We look among 14 crystals that contain tin for one whose shear modulus is 46.48 GPa, to within 1.00 GPa. Each candidate is calculated separately with PET-MAD-S 1.6 in UPET 0.3.1.

Known mean nearest-neighbour distances of the candidates, from earlier calculations:

```
candidate         mean nearest-neighbour distance (Å)
Si5Sn7 (C2)                                      2.55
Sn4Pb (I-4m2)                                    2.87
Si3GeSn2 (I-4m2)                                 2.52
GeSnTeSe (Cm)                                    2.78
GeSn2C (Pmn2_1)                                  2.30
GeSnTeSe (R3m)                                   2.83
Ge7SnPb4 (P3m1)                                  2.63
Si5Ge4SnC2 (Cm)                                  2.13
InAuSn2 (P4/mmm)                                 3.20
Si5Sn (P2_1/m)                                   2.39
In2CuSn (P2_1/m)                                 2.75
MgSnTeSe (P3m1)                                  2.73
SiGeSn2 (C222)                                   2.79
CdSnAs2 (I-42d)                                  2.64
```

Among crystals that contain tin, a larger mean nearest-neighbour distance has mostly gone with a lower shear modulus in earlier results, so the search uses that.

1. First candidate: Si5Ge4SnC2. Its shear modulus comes out at 62.72 GPa.
2. Too high, so we go to a larger mean nearest-neighbour distance: Si5Sn (2.39 Å), which gives 46.20 GPa.

This crystal meets the condition, and the search ends here.